## How the share of Be replaced by Hf sets the heat capacity at 300 K of Be (hcp)

We set out to find which share of Be replaced by Hf gives Be (hcp) a heat capacity at 300 K of 24.4 J/(K·mol of atoms), within 0.4 J/(K·mol of atoms), by calculating with PBEsol in VASP. The choice is limited, as the calculations can be carried out only at 0, 50, 75 and 100 %.

At 100 %, the starting point, the result is 25.2 J/(K·mol of atoms). The search began at an extreme setting, and the result came out too high. That leaves settings on one side only. Trying 75 % next gives 24.2 J/(K·mol of atoms). Close enough to the target of 24.4 J/(K·mol of atoms), that result ends the search.